We want the biaxial strain in the (010) plane at which Ti4CN3 (C2/m) has a mean nearest-neighbour distance of 2.123 Å, to within 0.002 Å. To find it we run PBE in Quantum ESPRESSO 7.5 at several settings. Runs are possible only at -2, -1, 0, +1 and +2 %.

A first calculation at +1 % yields 2.132 Å. The current result is too high. It helps to recall that stretching a crystal usually moves its atoms apart. Following that, we moved to 0 %, with a result of 2.123 Å. That is close enough to 2.123 Å to count, so the search ends after two runs.